A target electronic permittivity among crystals of space group P4/mmm

Target: an electronic permittivity of 7.7, with a tolerance of 0.2, from a pool of 9 crystals of space group P4/mmm. We calculate candidates one by one with PBEsol in the unnamed code. Here is the minimum direct gap of each candidate, as found in earlier calculations.

```
candidate	minimum direct gap (eV)
YInF6	4.9
LaLuAl2O6	3.4
Mg3ZnO4	3.5
ZrHfPb2O6	2.4
BaYSe2F	1.7
BaSn2PbO6	1.9
ZrHfSn2O6	1.7
Li2ClF	6.4
ZrHfO4	3.3
```

For crystals of space group P4/mmm, earlier results point to a pattern: when the minimum direct gap is larger, the electronic permittivity is mostly lower. We choose candidates with that in mind. First up is LaLuAl2O6, which gives 4.8. Since that is too low, we choose ZrHfSn2O6, with a smaller minimum direct gap of 1.7 eV, and obtain 7.8. The search stops with this crystal, since it is the one we were looking for.